Question: at which pressure does the shortest interatomic distance of Ti (hcp) reach 2.810 Å, within 0.002 Å? The answer is obtained from PBEsol calculations in the unnamed code. Calculations are available only at -2, -1, 0 and 4.5 GPa.

At 0 GPa, the calculation yields 2.841 Å.
The result is too high. The next setting, 4.5 GPa, was taken on the side indicated by the fact that pressure usually brings the atoms closer together. It gave 2.809 Å.
This is within the tolerance of the target, and the search ends.
An interpolated estimate of the setting for exactly 2.810 Å is 4.36 GPa.